**Screening crystals of space group I-4m2 by band gap**

One of 8 crystals of space group I-4m2 is to be found whose band gap is 4.341 eV, to within 0.200 eV. rVV10 calculations in VASP treat one candidate at a time.

The table lists the known mean atomic mass of each candidate.

```
candidate	mean atomic mass (u)
Hf2SiGeO8	49
SiGe2	58
SiGeSn2O8	39
Ti2SiGeO8	27
GeSb2Se4	90
Ge2C	52
Ge2Sn	88
Zr2SiGeO8	34
```

Guide: among crystals of space group I-4m2, earlier results link a higher mean atomic mass with a smaller band gap in most cases.

Ge2Sn is calculated first and gives 0.000 eV. Since the value is too low, the next candidate has a lower mean atomic mass: Zr2SiGeO8, with 34 u. Result: 4.422 eV. This is the crystal sought, and the search stops here after two runs.